## Adjustment of strain along [001] under uniaxial stress to obtain a given density in Cu4AuPd3 (Pmm2)

For Cu4AuPd3 (Pmm2), the strain along [001] under uniaxial stress is sought at which the density equals 12.048 g/cm³, with a tolerance of 0.006 g/cm³. The values are obtained from calculations with PBEsol in Quantum ESPRESSO. Results can be obtained at -3, -2, -1 and 0 %, and at no other settings.

A first calculation is carried out at -3 % and returns 12.089 g/cm³.

The result so far is too high. The relation that stretching a crystal usually lowers its density determines the side on which the search continues, and the calculation at -2 % yields 12.049 g/cm³.

The target is thereby reached within the tolerance, and the search closes after two runs.